Which of the point defects in crystals that contain arsenic has the wanted change in volume per atom

We look for a crystal among 14 point defects in crystals that contain arsenic whose change in volume per atom is -0.53 %, to within 0.10 %. Candidates are calculated one by one with PBEsol in GPAW 26.7.0. For each candidate, the distance to the site's neighbours from earlier calculations is as follows.

| candidate | crystal structure | defect | mean distance to neighbours (Å) |
|---|---|---|---|
| Na2Mg2SbAs | Pmma | Te-doped, cell of 24 atoms | 3.182 |
| CaLi2ZrAs4 | P4mm | 12.5% Mg | 2.689 |
| In4AsP3 | I-42m | Ge-doped, cell of 32 atoms | 2.598 |
| Al2SbAs | P-4m2 | P-doped, cell of 32 atoms | 2.424 |
| Ga5AsP4 | Imm2 | 10% Si | 2.288 |
| InAs | zinc blende | 12.5% Pb | 2.751 |
| Al3Ga2InAs6 | Cm | Sn-doped, cell of 24 atoms | 2.645 |
| AlInAs2 | P-4m2 | 12.5% Sn | 2.670 |
| In2Pt8As | P4/mmm | 6.25% Ag | 2.841 |
| AlAs | zinc blende | 12.5% Sn | 2.630 |
| Al5AsP4 | I-4m2 | S-doped, cell of 30 atoms | 2.430 |
| Al2InAsP2 | P3m1 | O-doped, cell of 24 atoms | 2.217 |
| AlGaSbAs | R3m | Si-doped, cell of 28 atoms | 2.438 |
| In3AsP2 | P-3m1 | 8.33% Cd | 2.755 |

For point defects in crystals that contain arsenic, earlier results suggest that a larger distance to the site's neighbours usually comes with a larger change in volume per atom, and the search follows this. We start with CaLi2ZrAs4 with 12.5% Mg. Its change in volume per atom is 0.94 %. The value is too high, which points to a smaller distance to the site's neighbours. The next choice, S-doped Al5AsP4 at 2.430 Å, yields -0.60 %. This is the crystal we were looking for, and the search ends here.